At what biaxial strain in the (001) plane does ZnCdCu4Sn2S8 (C2) have a mean nearest-neighbour distance of 2.332 Å, within 0.002 Å? Calculations with PBEsol in VASP 6.6.1 answer this. Runs exist for -2, -1, 0, +1 and +2 % only.

Starting at 0 % yields 2.313 Å. So far the result is too low, and stretching a crystal usually moves its atoms apart. The search therefore moves to +2 %, which gives 2.331 Å. Here the result is close enough to 2.332 Å to fall within the tolerance, which ends the search.